## Biaxial strain in the (001) plane required for a target volume per atom in Ce2GaSb4As (I4mm)

The aim was a volume per atom of 24.44 Å³ for Ce2GaSb4As (I4mm), with a tolerance of 0.04 Å³, reached by varying the biaxial strain in the (001) plane. All runs were done in UPET 0.3.1 at the PET-OMat-S level. Runs were available for -3.6, -2.4, -1.2 and 0 %, and only for these.

The first run, at 0 %, gave 25.01 Å³. It is known that stretching a crystal usually gives it more volume. With the value too high, -1.2 % was chosen next and gave 24.71 Å³.

Taking a straight line through the previous two runs, the target lay at about -2.3 %. -2.4 % was the nearest setting available and gave 24.43 Å³. This result, 24.43 Å³ at -2.4 %, met the target, and the search stopped after three runs.